# Finding the share of Ir replaced by Cu that gives YIr (CsCl type) a chosen lattice parameter a

We want the lattice parameter a of YIr (CsCl type) to come to 3.3902 Å, within 0.0020 Å, and ask which share of Ir replaced by Cu achieves this. The answer comes from PET-OMAD-S calculations in UPET 0.3.1. Only the settings 0, 25, 50, 75 and 100 % are open to calculation, and no values in between can be tried.

The search opens with a run at 75 %, which gives 3.4079 Å.

Too high, then. One point says nothing about direction, so we add a run at 25 % and obtain 3.3908 Å. This is within the tolerance, and the search ends here after two runs.